The question is which of 9 crystals of space group P4/mmm that contain silver has a Fermi velocity of 3.71 ×10⁵ m/s, to within 0.20 ×10⁵ m/s. The Fermi velocity is calculated for one candidate at a time with FLEUR MaX-R8.1 at the PBEsol level. The geometries used here are those obtained from an earlier relaxation with PBE. The table below gives the mean atomic mass of each candidate, which is known in advance.

| candidate | mean atomic mass (u) |
|---|---|
| AgAu | 152 |
| In3Ag | 113 |
| AgAuO | 107 |
| FeAg | 82 |
| MnAl2Ag | 54 |
| ZnAgPt2 | 141 |
| TiTaAg2 | 111 |
| AgHgO | 108 |
| NiAg2Ru | 94 |

Which candidate to try is decided with reference to crystals of space group P4/mmm that contain silver, for which earlier work shows that a higher mean atomic mass is mostly accompanied by a higher Fermi velocity.

1. First in line is TiTaAg2, with a calculated Fermi velocity of 4.19 ×10⁵ m/s.
2. As the result exceeds the target, the next candidate should have a lower mean atomic mass. AgAuO, with 107 u, yields 7.52 ×10⁵ m/s.
3. Against expectation, AgAuO lies further from the target than before, which shows that the mean atomic mass alone does not decide the outcome. We proceed with the search. The next candidate, FeAg, has a lower mean atomic mass, namely 82 u, since the last result was too high. Its value is 3.67 ×10⁵ m/s.

This is the crystal that was looked for, and no further candidates need be examined.